The task is to determine at which biaxial strain in its plane the film height of ScInTe2S (single layer) comes to 6.395 Å within 0.010 Å. Each run is an LDA calculation in VASP 6.6.1. Runs are available only at -2, -1, 0, +1 and +2 %, and no intermediate settings may be used.

Starting at +2 %, we find 6.331 Å.

The value from the first run, made at an extreme setting, is too low. Because no setting lies further out on that side, the search must turn toward the others, and the next run, with +1 %, gives 6.396 Å. That is close enough to 6.395 Å to meet the tolerance, and the search is therefore finished.